Tuning the density of RbYb2TlSe2S2 (R3m) by varying the biaxial strain in the (0001) plane

I wanted to know at which biaxial strain in the (0001) plane the density of RbYb2TlSe2S2 (R3m) would come to 6.865 g/cm³, within 0.010 g/cm³. This was worked out with PBEsol calculations in the unnamed code. Calculations could be done only for the settings -3.6, -2.4, -1.2 and 0 %, and no values between or beyond these were available.

The search began at −2.4 %, with a result of 6.958 g/cm³. At this point the value was too high. From physics, stretching a crystal usually lowers its density. Following this, 0 % was run next and gave 6.777 g/cm³. A linear estimate based on the last two runs gave about −1.2 %. The run at the nearest available setting, −1.2 %, gave 6.866 g/cm³. The result was within the tolerance, and the search ended here after three runs.